At which biaxial strain in the (001) plane does the mean nearest-neighbour distance of CdCu2SiSe4 (I-4) come to 2.385 Å, within 0.001 Å? We answer this with PBEsol calculations in GPAW 26.7.0. Runs are available at -1.2, 0, +1.2 and +2.4 % and at no other setting.

We start at 0 % and obtain 2.379 Å.

With the value too low, the study turns to the side that the physics favours, because stretching a crystal usually moves its atoms apart. It runs +1.2 % and obtains 2.385 Å. The value is close enough to the target, so the search concludes after two runs.